Locating the thickness of a film with (100) faces at which MnAlGe (P4/nmm) reaches a set density of states near the Fermi level

For MnAlGe (P4/nmm), which thickness of a film with (100) faces brings the density of states near the Fermi level to 0.757 states/eV per atom, within 0.010 states/eV per atom? Each trial is a PBE calculation in VASP 6.6.1. The crystal structures were relaxed beforehand with PBEsol, a different method from the one used here. The available settings are 3.8, 5.8, 7.7 and 9.6 Å. There are no runs at any other setting.

We start at 7.7 Å. That gives 0.639 states/eV per atom. That is too low, and one run does not tell us which way to go. So a second run at 3.8 Å: it gives 0.785 states/eV per atom. Since the target lies between the values at 3.8 Å and 7.7 Å, we pick 5.8 Å from that range. Result: 0.754 states/eV per atom. Inside the tolerance. The search finishes after three runs.